**Search over share of Cd replaced by Mg for a target mean nearest-neighbour distance in CdSe (zinc blende)**

At which share of Cd replaced by Mg does the mean nearest-neighbour distance of CdSe (zinc blende) come to 2.6632 Å, within 0.0040 Å? Calculations with HSE06 in the unnamed plane-wave code are used to answer this. Only the settings 0, 33.3, 50, 83.3 and 100 % were available for the runs.

At 50 %, the first run yields 2.5963 Å. A second run at 83.3 % is needed, because the value is too low and one point alone does not show the direction. It gives 2.5819 Å. Reversing direction, the next run is made at 0 % and gives 2.6604 Å. This is within the tolerance, and the search ends after three runs.